At what share of Rh replaced by Al is the transverse speed of sound of ScRh3 (Cu3Au type) equal to 4.24 km/s, within 0.10 km/s? We settle this with PBEsol calculations in VASP. Only the settings 0, 33.3, 83.3 and 100 % can actually be computed here.

At 100 %, the first result is 4.94 km/s. We started at the edge of the range and landed too high. From here the search can only go one way, so we try 33.3 %. This gives 3.27 km/s. A linear estimate from the last two points puts the target near 72 %, so we run at 83.3 %, the closest setting, and get 4.20 km/s. That is within the tolerance, so the search ends here after three runs.